Task: find the biaxial strain in the (110) plane at which the in-plane stress of Ti (fcc) reaches 5.464 GPa, within 0.500 GPa. We answer this with PBEsol calculations in VASP. Only the settings -3, -1.5, +1.5 and +3 % can be used for the runs.

At −3 %, the first run gives −5.420 GPa. The value so far is too low. Since more stretching needs more tensile stress, we move to −1.5 %. It gives −2.777 GPa. We draw a straight line through the last two results. It meets the target at about +3.2 %. We run at +3 %, the closest setting we have, and get 5.241 GPa. This is close enough to 5.464 GPa. We stop after three runs.